This search looks for a crystal with a density of 6.43 g/cm³, within 0.07 g/cm³, among 13 crystals that contain mercury. The density is calculated with PBEsol in VASP, one candidate at a time. The mean atomic mass of every candidate is already known and is listed below.

```
candidate,mean atomic mass (u)
HgPbTeS (P4/mmm),141.9
Hg4Te3S (Pmm2),152.2
Cd3HgTeSe3 (P3m1),112.8
Hg3PbTe4 (P-43m),164.9
Cd2HgSeS2 (P3m1),94.8
Zn2Hg4Te3S3 (Pm),117.7
Zn2HgTe2Se (Imm2),110.9
Cd2Hg2SeS3 (Cm),100.1
Cu2HgI4 (P-42m),119.3
Zn5HgTeSe5 (P3m1),87.5
Zn3CdHg2Se6 (Cm),98.6
ZnCd4HgTe4Se2 (P3m1),115.3
Zn3CdHg4Te8 (Cm),133.2
```

For crystals that contain mercury, earlier results show a trend. Where the mean atomic mass is higher, the density is mostly higher. The choice of candidates follows this trend.

The search begins with HgPbTeS, which gives a density of 8.75 g/cm³.

This result is too high. The next candidate therefore has a lower mean atomic mass. It is Zn5HgTeSe5, with a mean atomic mass of 87.5 u. Its result is 5.96 g/cm³.

The linear estimate through the last two points is a mean atomic mass of about 96.7 u. No remaining candidate matches it exactly. Zn3CdHg2Se6 is nearest, at 98.6 u, and gives 6.44 g/cm³.

This is the crystal the search was looking for. It was found after three runs.